Screening sheets that contain oxygen for a chosen electron affinity

This section records a search among 11 sheets that contain oxygen for one with an electron affinity of 3.1 eV, within 0.1 eV. Each candidate was calculated in turn with LDA in GPAW 26.7.0. The crystal structures come from an earlier relaxation with PBE+D3(BJ). Earlier calculations give the band gap of all candidates, as listed below.

```json
[
  {"candidate": "BiClO", "form": "single layer", "band gap (eV)": 2.55},
  {"candidate": "Ti2CO2", "form": "2 layers", "band gap (eV)": 0.91},
  {"candidate": "PbO", "form": "4 layers", "band gap (eV)": 1.76},
  {"candidate": "NbI2O", "form": "single layer", "band gap (eV)": 0.65},
  {"candidate": "Mg4H2O5", "form": "single layer", "band gap (eV)": 2.71},
  {"candidate": "NbIBrO", "form": "2 layers", "band gap (eV)": 0.65},
  {"candidate": "YIO", "form": "single layer", "band gap (eV)": 3.38},
  {"candidate": "As2O3", "form": "single layer", "band gap (eV)": 3.82},
  {"candidate": "CdPb3O4", "form": "single layer", "band gap (eV)": 1.44},
  {"candidate": "Na2SnH6O6", "form": "2 layers", "band gap (eV)": 3.54},
  {"candidate": "Hg2SiO4", "form": "2 layers", "band gap (eV)": 2.65}
]
```

I relied on a trend seen in earlier results for sheets that contain oxygen: where the band gap is larger, the electron affinity mostly falls.

1. My first calculation was for Hg2SiO4. The result is 4.4 eV.
2. The result lies above the target, so the next candidate was As2O3, with a larger band gap of 3.82 eV. Its result is 2.3 eV.
3. A straight line through the last two results puts the target at a band gap of about 3.37 eV. Of the remaining candidates, YIO comes closest (3.38 eV), and it gives 3.1 eV.

This is the crystal sought, with a value that matches 3.1 eV within the tolerance.